### Which of the crystals of space group P31m has the wanted minimum direct gap

There are 8 crystals of space group P31m to choose from, and the goal is a minimum direct gap of 3.2 eV within 0.1 eV. Candidates are calculated in turn with SCAN in VASP. All geometries come from an earlier relaxation with PBEsol. Here is the mean atomic mass for all candidates, which was known beforehand.

| candidate | mean atomic mass (u) |
|---|---|
| AlGa5As6 | 69 |
| AlGa5P6 | 47 |
| Al6SbAs5 | 55 |
| Ga5InN6 | 46 |
| ScAl2Ga3N6 | 33 |
| AlGa5N6 | 38 |
| Al3Ga2BN6 | 26 |
| AlGa5Sb6 | 92 |

The choice follows a trend seen in earlier results for crystals of space group P31m: those with a higher mean atomic mass mostly have a smaller minimum direct gap. The search begins with AlGa5N6, which gives 2.6 eV. To bring the value up, the next candidate has a lower mean atomic mass: Al3Ga2BN6 (26 u). The result is 3.8 eV. Drawing a straight line through the last two results gives a mean atomic mass of roughly 32 u. The closest remaining match is ScAl2Ga3N6 at 33 u, with a result of 3.2 eV. The value is acceptably close to 3.2 eV, which makes this crystal the answer.